Matching a wanted effective hole mass within crystals that contain sulfur

We seek a crystal among 10 crystals that contain sulfur with an effective hole mass of 0.47 mₑ, within 0.02 mₑ. The effective hole mass is computed for one candidate at a time. The calculations use LDA in Quantum ESPRESSO 7.5. The crystal structures were relaxed beforehand with PBE. The minimum direct gaps below are taken from earlier calculations, one per candidate.

| candidate | minimum direct gap (eV) |
|---|---|
| ZnCdSeS (Pmm2) | 0.61 |
| ZrSO (P2_13) | 2.95 |
| MgZnCdS3 (P3m1) | 1.38 |
| CaZnCdS3 (P3m1) | 1.28 |
| Ge5Te3SeS (Cm) | 0.61 |
| Pb2SeS (Pmm2) | 0.35 |
| Li4SeS (R-3m) | 3.37 |
| Pb5Te2S3 (I-4m2) | 0.48 |
| Be2HgS3 (P6_3mc) | 0.87 |
| HfSO (P2_13) | 3.44 |

Among crystals that contain sulfur, a larger minimum direct gap mostly goes with a larger effective hole mass. Earlier results show this. We use it to pick the next candidate.

The first candidate is CaZnCdS3. Its effective hole mass comes out as 0.63 mₑ.

Too high. The next candidate needs a smaller minimum direct gap. We take Pb5Te2S3, at 0.48 eV. The result is 0.55 mₑ.

The value is too high. We choose Pb2SeS, whose minimum direct gap is smaller, at 0.35 eV. It returns 0.12 mₑ.

The search ends without a match. The results so far and the search rule place the wanted crystal at a minimum direct gap between 0.35 eV and 0.48 eV. None of the untried candidates lies in that range. The closest result is that of Pb5Te2S3, at 0.55 mₑ.